Using PBE in SIESTA 5.4.2, the biaxial strain in the (0001) plane is varied until the volume per atom of TaNbN2 (P-6) lies within 0.01 Å³ of 11.33 Å³. Only the settings -1.5, -1, -0.5 and 0 % were available for the runs.

Starting at 0 %, the calculation gives 11.59 Å³.

The value so far is too high. Since stretching a crystal usually gives it more volume, the next setting is -0.5 %, which gives 11.50 Å³.

According to a straight line through the two latest runs, the target should be met near -1.44 %. The nearest setting, -1.5 %, gives 11.33 Å³.

With this value inside the tolerance, the search stops after three runs.